The shear strain between [001] and [110] at which NbFeSb (half-Heusler) reaches a target maximum zone-centre phonon frequency without LO shift

For NbFeSb (half-Heusler), we search for the shear strain between [001] and [110] that gives a maximum zone-centre phonon frequency without LO shift of 283 cm⁻¹ within 1 cm⁻¹. The calculations use r2SCAN in VASP 6.6.1. The available settings are 0, +2.25, +4.5 and +6.75 %, and no others.

The first run, at 0 %, gives 266 cm⁻¹. A first result below the target at the outermost setting leaves only one direction open. The search therefore turns to +2.25 % and finds 271 cm⁻¹.

The last two runs, joined by a straight line, point to about +7.7 %. At +6.75 %, the nearest available setting, the result is 283 cm⁻¹. The result meets the target within the tolerance, and the search stops after three runs.